**Pressure as a means of setting the mean nearest-neighbour distance of C (diamond)**

At which pressure does the mean nearest-neighbour distance of C (diamond) reach 1.5423 Å, within 0.0007 Å? Calculations with PBE in Quantum ESPRESSO are used to answer this. Calculations are available at 0, 3, 6, 9 and 12 GPa and at no other settings.

The first run, at 6 GPa, gives 1.5393 Å. So far the result is too low. It is known that pressure usually brings the atoms closer together, and this points the search toward 0 GPa. The value there is 1.5462 Å.

Fitting a straight line to the last two runs gives an estimate of about 3.4 GPa for the target. With 3 GPa as the nearest available setting, the result is 1.5427 Å. Here the result agrees with the target of 1.5423 Å to within the tolerance, and the search closes after three runs.